The biaxial strain in the (100) plane that gives ZrTi3O8 (Cm) a chosen band gap

The search varies the biaxial strain in the (100) plane until the band gap of ZrTi3O8 (Cm) matches 2.894 eV within 0.006 eV, using revPBE in SIESTA 5.4.2. A separate method, PBE, supplies the relaxed crystal structures used here. Only the settings -3, -2, -1 and 0 % are available for this search.

A first run at 0 % returns 2.831 eV. The first result, from a setting at the end of the range, lies below the target. The remaining settings all lie on one side, and the search picks -2 % from them. This run returns 2.941 eV. A linear estimate from the last two runs puts the target near -1.1 %. The run at -1 %, the closest setting available, gives 2.894 eV. This lies within the tolerance, so the search stops here.

The runs above are summarized in the next table, in the order in which they took place.

```
strain (%),band gap (eV)
0,2.831
-2,2.941
-1,2.894
```